A search of crystals that contain germanium for a given mean nearest-neighbour distance

Which of 11 crystals that contain germanium reaches a mean nearest-neighbour distance of 2.2336 Å, within 0.0400 Å? Candidates are calculated one after another with OFR2 in VASP.

Each candidate's mean atomic mass is known in advance:

| candidate | structure | mean atomic mass (u) |
|---|---|---|
| ZnCu2GeSe4 | I-42m | 73 |
| TaWSi2Ge2 | Amm2 | 94 |
| Si4GeC3 | P-43m | 28 |
| NbGe2 | P6_222 | 79 |
| Be2SiGeP4 | I-4 | 30 |
| Ge2N2O | Cmc2_1 | 38 |
| NiPtSiGe | Pmn2_1 | 89 |
| BaIn2AuGe | I4mm | 127 |
| Hf2SiGeO8 | I-4m2 | 49 |
| Be2SiGeAs2P2 | P1 | 41 |
| AlCo2Ge2 | P-3m1 | 58 |

Earlier results for crystals that contain germanium mostly pair a higher mean atomic mass with a larger mean nearest-neighbour distance. The next candidate is chosen on that basis. Candidate one, NbGe2, yields 2.6575 Å. The result is above target. Next is Be2SiGeAs2P2, with a lower mean atomic mass of 41 u, giving 2.2176 Å. That meets the target within the tolerance. This crystal is the one sought, and the search ends here.